At which pressure does Mg (hcp) reach a mean nearest-neighbour distance of 3.059 Å, within 0.010 Å? MEAM calculations in LAMMPS 22 Jul 2025 answer this. The search is restricted to the settings 0, 2, 4 and 8 GPa.

At 0 GPa: 3.191 Å. The value is too high. Since pressure usually brings the atoms closer together, the next setting is 2 GPa, which gives 3.141 Å. Drawing a straight line through the last two results gives roughly 5.3 GPa. The closest setting, 4 GPa, yields 3.100 Å. Still short of the target, so the next run goes further, to 8 GPa, and gives 3.035 Å. The target 3.059 Å lies between the results for 4 GPa and 8 GPa, but neither is within the tolerance. Closest is 8 GPa, with 3.035 Å. A straight line between the two reaches the target at about 6.5 GPa.